### Target volume per atom: a search among crystals of three elements

Among 11 crystals of three elements, we want one whose volume per atom is 21.554 Å³, within 0.500 Å³. The volume per atom is calculated for each candidate in turn, with PBEsol in VASP 6.6.1.

The table gives the mean atomic mass of each candidate, which is known in advance.

| candidate | mean atomic mass (u) |
|---|---|
| TiMoS3 (P2_1/m) | 48 |
| Zn3CuO4 (Imm2) | 40 |
| In6WO12 (R-3) | 56 |
| V2Zn2O7 (C2/m) | 31 |
| CdAuSi (Fmmm) | 112 |
| V2Te2S (P-6m2) | 78 |
| Y2CdHg (P4/mmm) | 123 |
| NaCu3O2 (R-3m) | 41 |
| TiVN2 (P-3m1) | 32 |
| Mg2NF (R3m) | 20 |
| SrSn2As2 (R-3m) | 95 |

Earlier results for crystals of three elements show that a higher mean atomic mass mostly goes with a larger volume per atom. We use that to guide the choice.

For the first candidate, Zn3CuO4, the volume per atom is 11.219 Å³. The result is below target, so a higher mean atomic mass is called for. SrSn2As2 has 95 u and comes out at 27.127 Å³. A straight line through the last two results puts the target at a mean atomic mass of about 76 u. Of the crystals left, V2Te2S comes nearest, at 78 u, and it gives 21.271 Å³. This is the crystal we were looking for, so the search stops after three runs.